The task is to find the pressure at which Na2Bi2SO3 (Imm2) has a lattice parameter b of 4.7636 Å, to within 0.0030 Å. The calculations use PBE in VASP. Only the following settings are available for runs: 0, 1, 2 and 4 GPa.

The run at 0 GPa comes first and gives 4.7922 Å.
Here pressure usually shortens the lattice parameters. With the value so far too high, that places the next run at 2 GPa, and the result there is 4.7633 Å.
This result is close enough to the target of 4.7636 Å, and we stop here after two runs.